The goal was to find, among 10 germanium-doped crystals that contain iron, a crystal with a substitution energy of −0.460 eV, give or take 0.050 eV. Candidates were calculated one by one with r2SCAN in the unnamed code. For each candidate, the distance to the site's neighbours was known from previous calculations. These values are collected in the following table.

```
candidate   crystal structure                      defect  mean distance to neighbours (Å)
GaFeCo2               Heusler  Ge-doped, cell of 32 atoms                           2.4394
Fe                        fcc  Ge-doped, cell of 27 atoms                           2.5713
FeNi3              Cu3Au type  Ge-doped, cell of 32 atoms                           2.5223
TiFe4Si3               P4/mmm  Ge-doped, cell of 32 atoms                           2.4025
AlFeCo2               Heusler  Ge-doped, cell of 32 atoms                           2.4399
FeSi                CsCl type  Ge-doped, cell of 32 atoms                           2.3920
La2FeCoSi2              P-4m2  Ge-doped, cell of 24 atoms                           2.3893
GaFe3                   Fm-3m  Ge-doped, cell of 32 atoms                           2.5013
FeCo2Si               Heusler  Ge-doped, cell of 32 atoms                           2.4597
AlFe3                   Fm-3m  Ge-doped, cell of 32 atoms                           2.4926
```

The choice of candidates drew on a pattern seen earlier in germanium-doped crystals that contain iron: where the distance to the site's neighbours was larger, the substitution energy was mostly lower. The search began with Ge-doped FeSi, which gave 1.443 eV. With the result too high, the next pick was Ge-doped Fe, whose distance to the site's neighbours was larger at 2.5713 Å. It gave −0.446 eV. This crystal met the target, and the search ended there.